The search concerns MnCo2Pd2 (R3m) and asks which biaxial strain in the (0001) plane brings its volume per atom to 12.984 Å³, within 0.040 Å³. The answer is obtained from PBEsol calculations in VASP 6.6.1. Calculations are available only at -2.4, -1.2, 0, +1.2 and +2.4 %.

The search begins at 0 %, where the result is 12.809 Å³. The value obtained so far is too low. Since stretching a crystal usually gives it more volume, the next setting is +2.4 %, which gives 13.205 Å³. A straight line through the last two runs reaches the target at about +1.1 %. The nearest available setting lies at +1.2 %, where the result is 13.007 Å³. This satisfies the tolerance. The search therefore ends, having required three runs in total.